**The effective hole mass of crystals that contain yttrium and the search for a match**

We want a crystal with an effective hole mass of 0.71 mₑ, to within 0.08 mₑ, from a list of 12 crystals that contain yttrium. The calculations, with PBE in VASP 6.6.1, go one candidate at a time.

Here is the band gap for each candidate, as found in earlier calculations.

| candidate | structure | band gap (eV) |
|---|---|---|
| YMg4NbO8 | I-4 | 3.1 |
| YAlGa4N6 | Cm | 2.0 |
| La2YTaO7 | Cmmm | 3.3 |
| Y2MgTe4 | P-6m2 | 1.1 |
| YSc4InN6 | C2 | 0.7 |
| YGa6InN8 | P-42m | 1.1 |
| YScO3 | P3m1 | 3.6 |
| Y4MgZnSe8 | F-43m | 0.7 |
| KYS2 | R-3m | 2.4 |
| YScO3 | Pnma | 4.5 |
| YNbSi2O8 | I-4m2 | 2.6 |
| YNbO4 | Pmc2_1 | 2.9 |

Earlier results for crystals that contain yttrium show that those with a larger band gap mostly have a larger effective hole mass as well. This trend guides the choice among the candidates.

1. The calculation for YNbSi2O8, the first candidate, gives 2.51 mₑ.
2. This is too high, so the next candidate should have a smaller band gap: YSc4InN6, with 0.7 eV. It gives 0.45 mₑ.
3. This is too low, so the next candidate should have a larger band gap: Y2MgTe4, with 1.1 eV. It gives 0.72 mₑ.

The target of 0.71 mₑ has now been reached closely enough, and this crystal ends the search after three runs.